The question here is which biaxial strain in the (001) plane sets the density of LuZn (CsCl type) to 9.75 g/cm³, within 0.01 g/cm³, and we answer it with rev-vdW-DF2 calculations in CP2K 2026.2. The available settings are -2.4, -1.6, -0.8 and 0 %, and no others.

The first run, at 0 %, gives 9.62 g/cm³.
The current result is too low. It is known that stretching a crystal usually lowers its density. The search accordingly steps to -1.6 %, where the value becomes 9.75 g/cm³.
The result meets the target within the tolerance, and the search stops after two runs.